Question: which of 12 crystals that contain tellurium reaches a formation energy of -1.50 eV/atom, within 0.04 eV/atom? I answer it one calculation at a time, with optB88-vdW in CP2K 2026.2. Known mean atomic mass for all candidates:

| candidate | structure | mean atomic mass (u) |
|---|---|---|
| Sc6TeSe5 | P3m1 | 66.02 |
| ReTe2 | P6_3/mmc | 147.14 |
| SnBiSbTe4 | R3m | 137.12 |
| ZrHfTi2Te8 | P2/m | 115.52 |
| Cd4TeSeS2 | P4mm | 90.04 |
| WSnTeSe3 | C2/m | 111.18 |
| Zr3WTe7Se | Pm | 119.14 |
| MgZn3Te4 | P3m1 | 91.36 |
| CdTe | wurtzite | 120.00 |
| HgPtTeSe | P4/mmm | 150.56 |
| ReWTe2Se2 | P3m1 | 130.53 |
| Cd6Te3Se2S | P3m1 | 103.94 |

Earlier results for crystals that contain tellurium show that those with a higher mean atomic mass mostly have a higher formation energy. I use this to choose candidates.

Starting with HgPtTeSe: 0.04 eV/atom.

That is above the target. Next is Cd4TeSeS2, with a lower mean atomic mass of 90.04 u. Result: -0.55 eV/atom.

Too high. Moving to a lower mean atomic mass, the next choice is Sc6TeSe5 (66.02 u), which yields -1.49 eV/atom.

This is the crystal I was looking for.